What pressure gives Al12CuRu (Amm2) the wanted lattice parameter a

I search for the pressure that gives Al12CuRu (Amm2) a lattice parameter a of 8.75 Å (tolerance 0.01 Å), calculating with PET-OMat-S in UPET 0.3.1. Runs are possible at 0, 2.5, 5 and 10 GPa only, so I have to work with those points.

Starting point: 0 GPa, giving 8.91 Å. Pressure usually shortens the lattice parameters. With the current value too high, that points me to 2.5 GPa, and the run there gives 8.83 Å. Taking the last two points as a straight line puts the target at roughly 5.0 GPa, so I go to 5 GPa, the nearest setting. It gives 8.76 Å. That is inside the tolerance, and I need no further runs.